Our question is simple to state: what pressure brings the lattice parameter b of B5As3N2 (Imm2) to 15.059 Å, to within 0.020 Å? Calculations with PET-OMat-S in UPET 0.3.1 will tell us. Runs are available at 0, 4, 8, 12 and 16 GPa and at no other settings.

We start at 8 GPa and get 15.111 Å. Our current value is too high. Because pressure usually shortens the lattice parameters, the next run uses 16 GPa, and the result is 14.943 Å. Drawing a straight line through the last two results, we expect the target near 10.5 GPa. We run at 12 GPa, the closest setting we can use, and get 15.025 Å. No setting reaches the target within the tolerance. The target of 15.059 Å lies between the results for the neighbouring settings 8 GPa and 12 GPa, but neither result is close enough. The closest is 12 GPa, with 15.025 Å. A straight line between the two results reaches the target at about 10.4 GPa.

Below is the full list of runs from the steps above, kept in the order in which they were made.

```
pressure (GPa),b (Å)
8,15.111
16,14.943
12,15.025
```